# Working out the biaxial strain in the (001) plane needed for a given density in Cu12Sn3Sb (Pmm2)

We wanted to find the biaxial strain in the (001) plane at which Cu12Sn3Sb (Pmm2) had a density of 9.046 g/cm³, give or take 0.005 g/cm³. For that we ran r2SCAN in VASP. Only the settings -1.5, -0.75, 0, +0.75 and +1.5 % are admissible for the calculations.

At 0 %, the starting point, the calculation gave 9.080 g/cm³. Since stretching a crystal usually lowers its density, and our value was too high, we went to +1.5 % next. It came out at 9.045 g/cm³. That fell inside the tolerance, and we were done after two runs.